Screening of crystals of space group Cm for a chosen formation energy

Which of 13 crystals of space group Cm comes to a formation energy of -0.1536 eV/atom, within 0.0200 eV/atom? Calculations with rVV10 in VASP 6.6.1, made one candidate at a time, answer this.

The search draws on the known mean atomic mass of each candidate, given in this table.

```
candidate      mean atomic mass (u)
HfVPd3S10                        58
Ga4Se3S                          68
HfVPd3Se10                       89
GeSnSb4Te4Se4                   107
PdWSe2S2                         85
Sn2TeSeS2                        85
PtSn2Se3S3                       85
W2Te3S                          130
Ge2Pb2Te3Se3                    118
Pt2ReSnS8                        79
Ge3Sn5O8                         59
HfVPd3Te10                      122
AlInSbN                          69
```

The choice was guided by earlier results for crystals of space group Cm, in which a higher mean atomic mass mostly came with a higher formation energy. I began with Pt2ReSnS8, which gave -0.3983 eV/atom. This is too low, so I turned to a crystal with a higher mean atomic mass: HfVPd3Se10, whose mean atomic mass is 89 u. It gave -0.4834 eV/atom. The result for HfVPd3Se10 moved away from the target, against the rule of thumb, so the mean atomic mass is not all that counts. As the result was below the target, the next candidate needed a higher mean atomic mass. GeSnSb4Te4Se4, with 107 u, gave -0.1902 eV/atom. With the result too low, a higher mean atomic mass was called for, and Ge2Pb2Te3Se3 (118 u) came next, giving -0.1513 eV/atom. Its value matches the target of -0.1536 eV/atom within the tolerance, so this is the crystal I was looking for.